This search identifies, among 11 crystals of space group C2/m that contain oxygen, a crystal whose band gap equals 1.54 eV within 0.10 eV, calculating one candidate at a time (optB88-vdW, VASP). The calculations use structures previously relaxed with r2SCAN.

Already known for all candidates is the mean atomic mass, shown below.

```
candidate   mean atomic mass (u)
Lu2Si2O7                      47
Nb3WO8                        49
SiSn3O8                       43
V2ZnO6                        29
Al2Ga2SiO8                    27
HfSn3O8                       55
Sc2Si2O7                      23
Al2Ga2SnO8                    34
GeSn3O8                       46
AlWO4                         46
Y2Si2O7                       31
```

Guided by earlier results, in which crystals of space group C2/m that contain oxygen with a higher mean atomic mass mostly show a smaller band gap, the search proceeds accordingly. The first candidate, GeSn3O8, gives 1.11 eV. The result falls short of the target. Next is SiSn3O8, with a lower mean atomic mass of 43 u, which yields 1.51 eV. This is the crystal sought, found after two runs.